A screen of crystals of space group I-4 for a chosen band gap

The question was which of 14 crystals of space group I-4 had a band gap of 0.86 eV, within 0.10 eV. We calculated the band gap one candidate at a time, with PBEsol in VASP 6.6.1.

Earlier calculations gave the mean nearest-neighbour distance of each candidate. The table lists them.

```
candidate    mean nearest-neighbour distance (Å)
CaMgTe2Se8                                  2.70
HfSnSe4                                     2.52
ZnAlGaSe4                                   2.42
Gd2WSiO8                                    1.84
HfSn5N8                                     2.05
LiBePS4                                     2.11
GaCuSiSe4                                   2.33
Mg2HfSiAs4                                  2.45
CaGaInTe4                                   2.73
GaInCdSiAs4                                 2.45
YAlGa2N4                                    1.97
Cd2GeSnAs4                                  2.52
ZnAg2SiS4                                   2.26
SrCaW2O8                                    1.91
```

For crystals of space group I-4, earlier data linked mean nearest-neighbour distance and band gap. A larger mean nearest-neighbour distance mostly came with a smaller band gap. That guided which candidate we tried. We started with Gd2WSiO8. It gave 2.78 eV. That was too high. So a crystal with a larger mean nearest-neighbour distance came next: GaCuSiSe4, with 2.33 Å. It gave 1.43 eV. This was too high. We picked Mg2HfSiAs4, with a larger mean nearest-neighbour distance of 2.45 Å. The result was 0.90 eV. This crystal met the target of 0.86 eV. The search ended.